For GeSnSe4 (single layer), the lattice parameter b depends on the share of Se replaced by Te. Runs with PBE in SIESTA find the share of Se replaced by Te that gives 6.9258 Å, within 0.0200 Å. Runs are possible only at 0, 25, 50, 75 and 100 %.

The first run, at 25 %, gives 6.7852 Å. The value so far is too low. A second run follows at 0 %, to see which way to go. Result: 6.5906 Å. From the last two runs, a straight line puts the target at about 43 %. At 50 %, the closest setting, the run gives 6.8617 Å. The value moved toward the target but did not reach it. So the run at 75 % goes further. It gives 6.9156 Å. This lies within the tolerance. The search is complete after four runs.

The table gives every run in sequence.

```
share replaced (%)   b (Å)
25                  6.7852
0                   6.5906
50                  6.8617
75                  6.9156
```